The target for SiGeN2O (Cc) is a volume per atom of 13.759 Å³, within 0.020 Å³. The setting to find is the strain along [010] under uniaxial stress, and BLYP calculations in SIESTA are used for it. The available settings are -2, -1, 0, +1 and +2 %, and no others.

We start at 0 % and get 13.553 Å³.

The value so far is too low. Since stretching a crystal usually gives it more volume, the next setting to try is +2 %. It gives 13.747 Å³. Close enough to the target of 13.759 Å³. The search ends after two runs.